# Finding a crystal with the wanted volume per atom among crystals that contain platinum

The question: which of 12 crystals that contain platinum has a volume per atom of 13.7 Å³, within 0.2 Å³? We calculate the volume per atom with r2SCAN in the unnamed code, one candidate at a time.

We start from the known mean atomic mass of each candidate:

| candidate | mean atomic mass (u) |
|---|---|
| Ni4PtSi3 (R3) | 64.26 |
| Ti2TaCo6Pt3 (Pmm2) | 101.29 |
| CoPtSi (half-Heusler) | 94.03 |
| InPt7 (Fm-3m) | 185.05 |
| Pt3Mo (I4/mmm) | 170.30 |
| Ti2Pt2SiGe (P-4m2) | 97.77 |
| Al6Ni3PtRu2 (P4/mmm) | 61.27 |
| NiPtGe2 (P2_1/c) | 99.76 |
| PdPtTe4 (P-3m1) | 135.32 |
| NbPtRh2 (P4/mmm) | 123.45 |
| NbAl2Pt (I-4m2) | 85.49 |
| Pt3RuSiGe3 (Pm) | 116.54 |

Earlier results give a guide for crystals that contain platinum: when the mean atomic mass is higher, the volume per atom is mostly larger as well.

We begin with Pt3RuSiGe3, which gives 15.7 Å³. Since the result is above the target, we pick CoPtSi, with a lower mean atomic mass of 94.03 u. Result: 13.6 Å³. This is the crystal we were looking for, found after two runs.